Finding the strain along [100] under uniaxial stress that gives NaCd (Pmmn) a wanted mean nearest-neighbour distance

For NaCd (Pmmn), the mean nearest-neighbour distance is to be brought to 3.0456 Å, within 0.0050 Å, by choosing the strain along [100] under uniaxial stress. Calculations with WC in SIESTA 5.4.2 at different settings settle the question. Calculations are available only at -2.4, -1.2, 0, +1.2 and +2.4 %, so the answer has to be chosen from among these settings.

We begin at 0 % and obtain 3.1228 Å. As the value we have is too high, we use the fact that stretching a crystal usually moves its atoms apart to decide where to go next. This points to -1.2 %, for which the calculation gives 3.0844 Å. A straight line through the last two runs reaches the target at about -2.4 %. The nearest available setting is -2.4 %, which gives 3.0470 Å. With this result inside the tolerance, the search is finished.